Selecting among crystals of space group Pmmm that contain palladium by density of states near the Fermi level

Among 8 crystals of space group Pmmm that contain palladium, we look for one with a density of states near the Fermi level of 0.78 states/eV per atom, to within 0.02 states/eV per atom. Candidates are calculated one after another with vdW-DF-cx in SIESTA 5.4.2. Table: volume per atom for each candidate, taken from earlier calculations.

| candidate | volume per atom (Å³) |
|---|---|
| FeNiPdPt | 13.191 |
| MnFeCoPd | 12.841 |
| FeCoCuPd | 12.182 |
| MnNiPdPt | 13.389 |
| FeCoPdRh | 12.812 |
| CoNiPdPt | 12.901 |
| FeCoNiPd | 11.908 |
| NiPdPtRu | 13.528 |

The choice of candidate rests on a trend from earlier results for crystals of space group Pmmm that contain palladium. Those with a larger volume per atom mostly show a higher density of states near the Fermi level.

Starting with FeCoPdRh, the density of states near the Fermi level comes out as 1.07 states/eV per atom.

This is too high, so the next candidate has a smaller volume per atom: FeCoCuPd, at 12.182 Å³. It gives 0.82 states/eV per atom.

Joining the last two results by a straight line gives a volume per atom of about 12.081 Å³. Among those left, FeCoNiPd, at 11.908 Å³, is nearest. Its result is 0.77 states/eV per atom.

With 0.77 states/eV per atom, FeCoNiPd meets the target after three runs.